The task is to find, among 14 crystals that contain lanthanum, a crystal with an effective electron mass of 1.616 mₑ, within 0.050 mₑ. Each candidate is calculated in turn with LDA in VASP. For each candidate, the band gap is known from earlier calculations and appears below.

```
candidate     structure  band gap (eV)
LaScAlBiO6           R3            2.9
La2Ag2Ge3O10     I4/mmm            0.4
LaLuAl2O6           R32            4.9
LaYTa2O8             C2            4.0
LaLuO3             P3m1            4.1
LaYMgO4            I4mm            2.6
La2Ti3Ag2O10     I4/mmm            1.3
BaLa2HfO6        P2_1/c            3.7
LaAl2BiO6        P4/mmm            3.0
LaYTa2O8             P2            3.9
La2Zr3Ag2O10     I4/mmm            1.5
LaAl2BiO6           R32            2.8
LaLuAl2O6          Imm2            4.4
La2Hf3Ag2O10     I4/mmm            1.5
```

Among crystals that contain lanthanum, a larger band gap has mostly gone with a larger effective electron mass in earlier results, which helps us decide what to try. The search begins with LaAl2BiO6 (R32), which gives 0.307 mₑ. That is too low, so the next candidate should have a larger band gap: LaLuAl2O6 (R32), with 4.9 eV. It gives 1.619 mₑ. With this result within the tolerance, we have found our crystal after two runs in total.